Setting the share of V replaced by Ta so that V (bcc) has the required mean nearest-neighbour distance

Find the share of V replaced by Ta that brings the mean nearest-neighbour distance of V (bcc) to 2.710 Å within 0.010 Å. Calculations use PBEsol in VASP. The available settings are 0, 25, 50, 75 and 100 %. Runs cannot be performed anywhere else.

The first run, at 25 %, gives 2.642 Å. Since the result falls short of the target and one run gives no direction, we next try 50 % and obtain 2.712 Å. That is close enough to the target, so we stop here.